This section searches 9 crystals that contain lanthanum for an elastic constant C13 of 131 GPa, within 4 GPa. Each candidate is calculated in turn with PBEsol in the unnamed code. For each candidate, the volume per atom is already known from previous calculations. The table collects these values.

```
candidate  structure  volume per atom (Å³)
La5Pb3Br    P6_3/mcm                30.959
La2CoCuO6        R-3                11.189
LaPtSb         P-6m2                24.677
La2MgHfO6         R3                12.942
ThLaRu6B4     P6/mmm                13.261
LaHfN2          R-3m                13.974
LaH2F         P6/mmm                17.148
La2O3          P-3m1                15.963
CaLa2MnO6        R-3                12.757
```

Within crystals that contain lanthanum, the elastic constant C13 is mostly lower where the volume per atom is larger. This rule from earlier results directs the search.

A first calculation for La2MgHfO6 yields an elastic constant C13 of 56 GPa.

This result is too low. A crystal with a smaller volume per atom is therefore next. This is La2CoCuO6, with a volume per atom of 11.189 Å³. It gives 130 GPa.

The target of 131 GPa is reached within the tolerance. This crystal is the answer, found after two runs.